Let's find which of 10 crystals of space group P6_3mc reaches an effective electron mass of 0.253 mₑ, within 0.020 mₑ. The effective electron mass of each candidate comes from r2SCAN in GPAW, one at a time.

Each candidate's minimum direct gap is already known from earlier calculations, and the table shows them.

| candidate | minimum direct gap (eV) |
|---|---|
| KSnSb | 0.60 |
| H4NF | 6.92 |
| K6ZnSe4 | 2.11 |
| MgZn2O3 | 1.89 |
| Na6ZnS4 | 2.73 |
| K6ZnS4 | 2.40 |
| Al2BN3 | 5.15 |
| ZnHgS2 | 0.84 |
| Ba3AlPO7 | 3.78 |
| ZnS | 2.75 |

The choice is guided by earlier results for crystals of space group P6_3mc, in which a larger minimum direct gap mostly came with a larger effective electron mass.

For the first run we take K6ZnSe4 and get 0.325 mₑ. Too high. We go to a smaller minimum direct gap and take ZnHgS2, whose minimum direct gap is 0.84 eV. That gives 0.109 mₑ. The linear estimate says a minimum direct gap of about 1.69 eV. The best match left is MgZn2O3, with 1.89 eV, and it comes out at 0.260 mₑ. Since the result is within the tolerance of the target value, this is the crystal we wanted.